The task is to find the strain along [001] under uniaxial stress at which TaNbCN (P4/mmm) has a volume per atom of 11.33 Å³, to within 0.02 Å³. Each run uses PBE in Quantum ESPRESSO 7.5. Runs can only be done at 0, +1.5, +3 and +4.5 %. Nothing in between is available.

We start at 0 % and obtain 11.00 Å³. So far the result is too low. It is known that stretching a crystal usually gives it more volume. This points to +3 % as the next setting, and it gives 11.22 Å³. The linear estimate from the last two runs puts the target near +4.5 %. We run at +4.5 %, the closest setting, and obtain 11.33 Å³. This lies within the tolerance, and the search ends.